The aim is to find the biaxial strain in the (001) plane at which the lattice thermal conductivity at 300 K of SrF2 (fluorite) reaches 9.89 W/(m K), within 0.20 W/(m K). Calculations with PBEsol in VASP are used. The available settings are limited to -2.4, -1.6, -0.8 and 0 %.

The first run, at 0 %, gives 8.75 W/(m K). With the value of the first run too low at the extreme setting, the search can proceed in one direction only. It continues with -1.6 %, giving 10.82 W/(m K).

A straight line through the last two runs reaches the target at about -0.88 %. The nearest available setting, -0.8 %, gives 9.76 W/(m K). With the target of 9.89 W/(m K) met within tolerance, no further run is needed. The search took three runs.